**Looking through crystals of space group R3m that contain germanium for a given minimum direct gap**

I am looking for a crystal among 8 crystals of space group R3m that contain germanium whose minimum direct gap is 1.042 eV, within 0.050 eV. Each candidate is calculated in turn with HSEsol in VASP. The crystal structures had been relaxed with r2SCAN before these calculations. Here is the mean atomic mass of each candidate, known beforehand.

```
candidate    mean atomic mass (u)
GeSnTeSe                    99.48
Si12Ge3Sn                   42.10
ScGe3H3O6                   27.84
SiGe                        50.36
Ge4PbTe2Se3                 98.98
GeTe                       100.11
SiGe3                       61.49
ScGe3H3S6                   35.25
```

Earlier results for crystals of space group R3m that contain germanium show that those with a higher mean atomic mass mostly have a smaller minimum direct gap. This guides the choice of the next candidate.

SiGe is calculated first and gives 1.424 eV. That is too high, so the next candidate should have a higher mean atomic mass: SiGe3, with 61.49 u. It gives 1.012 eV. This is the crystal that was looked for, so the search ends here.